## Search over biaxial strain in the (010) plane for a set band gap of YGa9In2N12 (P1)

The question is which biaxial strain in the (010) plane brings the band gap of YGa9In2N12 (P1) to 1.13 eV, within 0.03 eV. Calculations with PBE in the unnamed code answer it. The available settings are -3, -1.5, 0, +1.5 and +3 %. No others can be run.

First setting: -3 %. Result: 1.26 eV. The first setting lay at the edge of the range. The resulting value was too high. The search could only continue in one direction. It continued with -1.5 %. The value there is 1.24 eV. The result moved toward the target but did not reach it. A further step, to 0 %, gives 1.19 eV. A straight line through the last two results points to roughly +1.8 %. The next run uses +1.5 %, the nearest setting. It yields 1.05 eV. The search ends without a match. The target of 1.13 eV lies between the results for 0 % and +1.5 %. Both results fall outside the tolerance. 0 % comes closest, with 1.19 eV. Linear interpolation puts the target at about +0.6 %.